Setting the mean nearest-neighbour distance of GeBi2Te2S2 (Imm2) by adjusting the pressure

This page records a search for the pressure at which the mean nearest-neighbour distance of GeBi2Te2S2 (Imm2) comes to 2.6468 Å, with a tolerance of 0.0005 Å. All runs use r2SCAN in VASP 6.6.1. The runs are restricted to 0, 2, 4 and 6 GPa. No other settings can be used.

Starting at 0 GPa, the result is 2.6519 Å.

As pressure usually brings the atoms closer together, and the result so far is too high, 4 GPa is tried next. It yields 2.6465 Å. The result lies within the tolerance, which ends the search after two runs.